We look for the strain along [100] under uniaxial stress that gives Si3Ge2SnN8 (C2/m) a minimum direct gap of 0.94 eV, within 0.01 eV, using PBEsol calculations in VASP. The available runs cover 0, +1.2, +2.4 and +3.6 % and nothing in between.

At +2.4 %, the first calculation yields 1.03 eV. The value is above the target. One point gives no direction, so we try +1.2 % next and get 1.12 eV. A straight line through the last two runs reaches the target at about +3.6 %. The nearest available setting is +3.6 %, which gives 0.94 eV. This lies close enough to the target to end the search.